We search 15 elemental crystals for a Debye temperature of 469.35 K, within 10.00 K, using EAM calculations in LAMMPS, one candidate after another. The table below lists the mean nearest-neighbour distance of every candidate, taken from earlier calculations.

```
candidate	mean nearest-neighbour distance (Å)
Mo (bcc)	2.73
Mg (P6_3/mmc)	3.18
Pt (R-3m)	2.77
Ru (hcp)	2.65
Pt (hcp)	2.77
Cu (fcc)	2.56
Ti (P6/mmm)	2.73
Co (fcc)	2.51
Re (hcp)	2.74
Mg (C2/m)	3.18
Fe (bcc)	2.48
W (bcc)	2.74
Ta (bcc)	2.86
Pb (fcc)	3.50
Re (fcc)	2.76
```

Earlier results for elemental crystals show that those with a larger mean nearest-neighbour distance mostly have a lower Debye temperature, and this guides the choice.

As a first candidate, Ta gives 257.87 K.

Too low. A smaller mean nearest-neighbour distance is needed, so Co (2.51 Å) is next, giving 391.46 K.

That is too low, so the next candidate should have a smaller mean nearest-neighbour distance: Fe, with 2.48 Å. It gives 466.46 K.

The search among the candidates therefore ends with this crystal, whose result lies within the tolerance.